# Finding the biaxial strain in the (10-10) plane that gives CdSe (wurtzite) a chosen maximum zone-centre phonon frequency without LO shift

This section asks what biaxial strain in the (10-10) plane brings the maximum zone-centre phonon frequency without LO shift of CdSe (wurtzite) to 190.5 cm⁻¹. A tolerance of 0.7 cm⁻¹ applies, and the calculations use r2SCAN in the unnamed code. Runs can be carried out at -2, -1, 0, +1 and +2 %, and at no other setting.

A first run at 0 % gives 184.0 cm⁻¹. This value is too low. One run does not show which way to move, so a second run is made at -2 %. It gives 190.6 cm⁻¹. This meets the target of 190.5 cm⁻¹ within the tolerance. Two runs were needed in total. Between the runs, the value would equal 190.5 cm⁻¹ at roughly -1.97 %.